Using PET-OMAD-S in UPET, candidates from 11 crystals of space group R-3m are calculated in turn to find a transverse speed of sound of 2.1 km/s, within 0.1 km/s. Each candidate and its mean nearest-neighbour distance, computed earlier:

```
candidate	mean nearest-neighbour distance (Å)
ScGaIn2N4	2.23
MgCdSe2	2.76
NaInSe2	2.82
ZnGeN2	2.08
Ca2AsBr	2.94
TaNbC2	2.22
ScCuTe2	2.82
LiLa2Ag3	2.97
Ge2B13	1.80
NaPt2S3	2.44
LiGaTe2	2.85
```

In crystals of space group R-3m, mean nearest-neighbour distance is a useful guide, since earlier results mostly pair a larger mean nearest-neighbour distance with a lower transverse speed of sound.

The first candidate is TaNbC2. Its transverse speed of sound comes out as 3.6 km/s. The value lies above the target. A larger mean nearest-neighbour distance is called for, and MgCdSe2, at 2.76 Å, gives 2.4 km/s. A straight line through the last two results puts the target at a mean nearest-neighbour distance of about 2.89 Å. Of those left, LiGaTe2 comes nearest (2.85 Å) and gives 1.8 km/s. Since the value is too low, NaInSe2 is tried next for its smaller mean nearest-neighbour distance of 2.82 Å. It gives 2.1 km/s. The search ends here, with this crystal as the answer.